At which share of N replaced by P does the lattice parameter c of ZrN (NiAs type) reach 5.692 Å, within 0.020 Å? I answer this with PBE calculations in Quantum ESPRESSO 7.5. Only the settings 0, 5.56, 12.5 and 25 % can be calculated here.

At 5.56 %, the first result is 5.749 Å. That is too high, and from one run I cannot tell which way to go, so I make a second run at 12.5 %. It gives 5.812 Å. That moved away from the target, so the next run is at 0 %, on the other side, with 5.693 Å. That is close enough to the target of 5.692 Å, and the search ends here.